This entry tracks the search for the biaxial strain in the (0001) plane that brings the volume per atom of Ta2C (CdI2 type) to 13.78 Å³, within 0.03 Å³, using SevenNet-0 calculations in SevenNet 0.13.0. Keep in mind that results exist only at -2, -1, 0, +1 and +2 %.

A first calculation at 0 % comes out at 14.03 Å³. So far the result is too high. We know that stretching a crystal usually gives it more volume, so the search moves to −2 %. That run gives 13.76 Å³. This lands within the tolerance around the target of 13.78 Å³, so no further runs are needed. For exactly 13.78 Å³, interpolation between the runs suggests about −1.85 %.